Finding the biaxial strain in the (0001) plane that gives WN (wurtzite) the mean nearest-neighbour distance we want

Suppose we want the mean nearest-neighbour distance of WN (wurtzite) to be 2.0106 Å, give or take 0.0010 Å. What biaxial strain in the (0001) plane is needed? Calculations with SCAN, using VASP 6.6.1, will tell us. Each calculation has to use one of the settings listed here: -3.6, -2.4, -1.2 and 0 %.

The first run, at 0 %, gives 1.9953 Å. As the first run was made at an end of the range and fell short, there is just one direction left to explore. Trying -2.4 % gives 2.0099 Å. This is within the tolerance, so the search ends here.